## A screen of crystals of space group I4/mmm for a chosen transverse speed of sound

Among 12 crystals of space group I4/mmm, we look for a transverse speed of sound of 4.31 km/s within 0.10 km/s. Candidates are run one after another with SevenNet-l3i5 in SevenNet 0.13.0.

Known values of the mean nearest-neighbour distance, taken from earlier calculations, are given for all candidates in the table.

```
candidate   mean nearest-neighbour distance (Å)
Pb3SeS2                                   2.992
Sc2InN3                                   2.238
AlNi7                                     2.475
HfTa2C3                                   2.238
TiTa2Cr2C5                                2.092
Sc2GaN3                                   2.146
Sc3In2N5                                  2.264
LaPt2Si2                                  2.640
Ta3NbIr4                                  2.803
Li5Br4Cl                                  2.648
Co4NiGe10                                 2.425
Sc2AlN3                                   2.093
```

Earlier results for crystals of space group I4/mmm show that those with a larger mean nearest-neighbour distance mostly have a lower transverse speed of sound. This guides the choice of candidates.

First up is Ta3NbIr4: 1.84 km/s.

Too low. Moving to a smaller mean nearest-neighbour distance, we try Sc3In2N5 (2.264 Å) and get 4.27 km/s.

Target met: Sc3In2N5 yields 4.27 km/s, using two runs in total.